Goal: find the pressure at which TaNbO4 (Cmmm) has a lattice parameter b of 6.896 Å (±0.007 Å). All runs used PBEsol in CP2K 2026.2. Runs are only available at 0, 5, 10 and 20 GPa.

I started at 0 GPa and got 6.968 Å. Pressure usually shortens the lattice parameters. With the current value too high, that points to 10 GPa, and the run there gives 6.896 Å. 10 GPa does it, with 6.896 Å against the target of 6.896 Å. Total: two runs.